Using GPAW and r2SCAN, the formation energy is calculated for candidates from a set of 12 crystals that contain hafnium, one at a time, until a value within 0.10 eV/atom of -3.54 eV/atom is found.

Known values of mean atomic mass for all candidates:

```
candidate     structure  mean atomic mass (u)
HfSnS4             Imma                    71
Hf2TiC3           P-3m1                    73
Zr2HfSiN4          Pmm2                    56
Zr3Hf2Ti3Si8       Pmm2                    62
ZrHfTi2O8          P422                    41
NaLaHf2O6          Amm2                    61
Hf2GeSnO8            Cm                    56
Sr2ZrHfP4          Imma                    71
HfTiCO              R3m                    64
Zr2HfMoSi4           Pm                    71
Hf3Ga2Cu4         P-62m                   103
HfTi3Si4         Pmn2_1                    54
```

Earlier results for crystals that contain hafnium show that those with a higher mean atomic mass mostly have a higher formation energy. This guides the choice of candidates.

The search begins with HfSnS4, which gives -1.12 eV/atom.

The value is too high. ZrHfTi2O8, with its lower mean atomic mass of 41 u, is calculated next and yields -3.51 eV/atom.

The result agrees with the target of -3.54 eV/atom within the tolerance. This crystal is therefore the one sought, found after two runs.